For TiO2 (I4_1/amd), the task is to find the biaxial strain in the (001) plane at which the maximum zone-centre phonon frequency without LO shift equals 587 cm⁻¹ to within 5 cm⁻¹. The runs below are PBEsol calculations done in VASP. Calculations are available at -2, -1, 0, +1 and +2 % and at no other settings.

We start at 0 %. This gives 621 cm⁻¹. We are above the target, but one run cannot tell us the direction. A second run at -1 % gives 645 cm⁻¹. A linear estimate from the last two runs puts the target near +1.4 %. The nearest setting we can use is +1 %. It gives 598 cm⁻¹. The value moved toward the target, though not far enough. So we continue to +2 %, which gives 575 cm⁻¹. Here the search stops without success. The results for the neighbouring settings +1 % and +2 % fall on opposite sides of 587 cm⁻¹, and both miss the tolerance. The closer one is +1 %, at 598 cm⁻¹. A straight-line estimate between them gives about +1.5 %.